## Selecting among crystals that contain phosphorus by band gap

The aim here is to find which of 13 crystals that contain phosphorus has a band gap of 1.212 eV within 0.050 eV, calculating the band gap with PBEsol+D3 in GPAW 26.7.0 for one candidate at a time. The geometries were taken from an earlier relaxation with PBEsol.

Known values of the mean atomic mass for all candidates are collected in the following table.

```
candidate	structure	mean atomic mass (u)
Ga3InP4	P-4m2	56.0
Al4AsP3	Cm	34.5
AlGa5P5N	Cm	45.4
LiCu4Bi2P	P4/mmm	88.8
AlGa3Bi2SbP	Cm	100.9
AlGaPN	P3m1	35.4
Al3SbAsP	C222_1	51.4
Ga5As3P2	Imm2	63.5
AlGa5As3P3	Cm	57.8
Al2AsP	R3m	40.0
Ga3AsP2	P3m1	57.7
GaTlAsP	I-4m2	95.0
Ca3Ag3SbAsP	P-6	74.6
```

The choice of candidates was guided by a trend seen earlier for crystals that contain phosphorus: where the mean atomic mass is higher, the band gap is mostly smaller. The first candidate is Ca3Ag3SbAsP, whose band gap comes out as 0.000 eV. Since the result lies below the target, the next candidate has a lower mean atomic mass. It is Al4AsP3, at 34.5 u, and it gives 1.325 eV. A linear estimate from the two latest results places the target near a mean atomic mass of 37.9 u, so Al2AsP, whose mean atomic mass of 40.0 u is the closest among those remaining, is next. It gives 1.249 eV. That matches 1.212 eV within the tolerance, so this crystal is the one being looked for.